# Screening crystals of three elements for a given band gap

Which of 11 crystals of three elements has a band gap of 2.12 eV, within 0.20 eV? The band gap is calculated with GLLB-SC in GPAW, one candidate at a time. All crystal structures had first been relaxed with PBE+D3(BJ).

Before starting, the mean atomic mass of each crystal is available, as follows.

| candidate | mean atomic mass (u) |
|---|---|
| ZrHfF8 (P2) | 42.2 |
| SbAs7S12 (Pm) | 51.5 |
| W4Te3Se5 (P3m1) | 126.1 |
| HfNCl (Pmmn) | 76.0 |
| ZnCd2Cl6 (C2/m) | 55.9 |
| Zr2Hf3S10 (C2/m) | 69.2 |
| AlAuSe2 (Pmn2_1) | 95.5 |
| Sn4SeS7 (P3m1) | 64.9 |
| W2Se3S (P3m1) | 106.1 |
| Mo3Se2S4 (P1) | 63.8 |
| Hf3PtS8 (P2/m) | 82.3 |

In earlier results for crystals of three elements, a smaller band gap was mostly found together with a higher mean atomic mass. This steers the choice. For W2Se3S, taken first, the calculated band gap is 1.27 eV. Result below target. Next candidate AlAuSe2, whose mean atomic mass of 95.5 u is lower. It gives 0.93 eV. Against the rule of thumb, AlAuSe2 ends up further from the target. Evidently the mean atomic mass alone does not decide it. Continuing the search. Going to a lower mean atomic mass because the value is too low: Hf3PtS8, mean atomic mass 82.3 u, result 1.56 eV. Linear estimate from the last two results: target near a mean atomic mass of 70.6 u. Closest remaining candidate is Zr2Hf3S10 (69.2 u). Result: 1.71 eV. Since the last result is too low, tried Sn4SeS7 (a lower mean atomic mass, 64.9 u) and got 2.11 eV. Match found: this is the crystal that was looked for. Search closed.